### Biaxial strain in the (0001) plane required for a target mean nearest-neighbour distance in MnBe3Au3Hg (R3)

Calculations with PBEsol in VASP 6.6.1 are used to find the biaxial strain in the (0001) plane at which MnBe3Au3Hg (R3) has a mean nearest-neighbour distance of 2.443 Å, within 0.001 Å. No settings other than -1.5, 0, +1.5 and +3 % can be used for runs.

The initial calculation is performed at 0 % and yields 2.437 Å.

Because stretching a crystal usually moves its atoms apart, and the value so far is too low, the search was moved to +3 %. A value of 2.451 Å was found.

By linear estimate, the target should be reached at about +1.3 %. The next run is therefore made at +1.5 %, which gives 2.443 Å.

This is within the tolerance, and the search ends after three runs.